The question here is which of 9 crystals of space group I-42d that contain phosphorus has a lattice parameter a of 5.40 Å, within 0.01 Å. The lattice parameter a is calculated one candidate at a time with SevenNet-0 in SevenNet 0.13.0.

The mean atomic mass of each candidate is already known and is listed in the following table.

| candidate | mean atomic mass (u) |
|---|---|
| CdSiP2 | 50.61 |
| MgSiP2 | 28.58 |
| B2PN | 16.65 |
| MgGeP2 | 39.72 |
| ZnSiP2 | 38.85 |
| ZnSnP2 | 61.51 |
| CdGeP2 | 61.75 |
| ZnGeP2 | 49.99 |
| BeSnP2 | 47.42 |

Among crystals of space group I-42d that contain phosphorus, a higher mean atomic mass has mostly gone together with a larger lattice parameter a in earlier results. The search uses this as a guide. A first calculation, for ZnGeP2, yields 5.50 Å. That is above the target, so we choose BeSnP2, whose mean atomic mass of 47.42 u is lower. It gives 5.40 Å. The search is complete after two runs, with this crystal as the result.